Calculations with PBEsol+D3(BJ) in GPAW are used to identify which of 10 crystals that contain tellurium has an effective electron mass of 1.2 mₑ, within 0.1 mₑ. The candidates are treated one at a time. The crystal structures used here had previously been relaxed with r2SCAN+D3(BJ). Values of the band gap, known from earlier calculations, are tabulated below for all candidates.

```
candidate,structure,band gap (eV)
Ga4TeSeS2,Cm,0.93
Al8Te2Se3S3,Cm,1.03
Ga8Te2Se3S3,Cm,0.86
TeCl4,I4_1/amd,2.89
GaSb3Te2SeS3,Cm,0.36
TeBr2,rutile,0.67
TeI4,I4_1/amd,1.37
Al2TeSe,P-6m2,0.87
Bi3SbTe4S2,Cm,0.35
TeBr4,I4_1/amd,2.29
```

The choice is guided by earlier results for crystals that contain tellurium, in which those with a larger band gap mostly also have a larger effective electron mass. The search begins with Ga8Te2Se3S3, which gives 0.2 mₑ. The result lies below the target. Moving to a larger band gap, the next candidate is TeBr4, at 2.29 eV, and it gives 1.2 mₑ. The result matches the target of 1.2 mₑ, so this is the crystal that was looked for.